Here 10 crystals that contain aluminium are screened for a longitudinal speed of sound of 7.2 km/s, within 0.1 km/s. The longitudinal speed of sound of each candidate is computed separately with PET-OMat-S in UPET 0.3.1. The candidates and their known mean atomic masses are listed below.

```
candidate         structure  mean atomic mass (u)
Ti5Al10Mo              P4mm                    38
ScAl2           cubic Laves                    33
Al3Ga2InAs5P             Cm                    62
Al2Cu5Ag               R-3m                    60
Al4GaInAs6             C222                    62
Al2NiRh                C2/m                    54
Al2GaBN4                I-4                    24
Al2GaIn4B3Sb10           C2                    92
V2AlC                   R3m                    35
Al2InP3                P3m1                    44
```

Among crystals that contain aluminium, a higher mean atomic mass mostly goes with a lower longitudinal speed of sound, as earlier results show. The search uses this to choose the next candidate.

The first calculation is for Al2GaBN4. It yields a longitudinal speed of sound of 10.0 km/s. Since the result is too high, Al2NiRh is chosen next for its higher mean atomic mass of 54 u. It yields 5.7 km/s. A straight line through the last two points indicates a mean atomic mass of about 44 u, and Al2InP3, whose mean atomic mass of 44 u is the nearest among the rest, returns 6.3 km/s. Line through the last two results: mean atomic mass ≈ 29 u. Nearest candidate left is ScAl2 at 33 u. It gives 7.8 km/s. A straight line through the last two results puts the target at a mean atomic mass of about 37 u. Of the crystals left, Ti5Al10Mo comes nearest (38 u) and gives 7.2 km/s. This value is within the tolerance. The search thus ends after five runs with this crystal.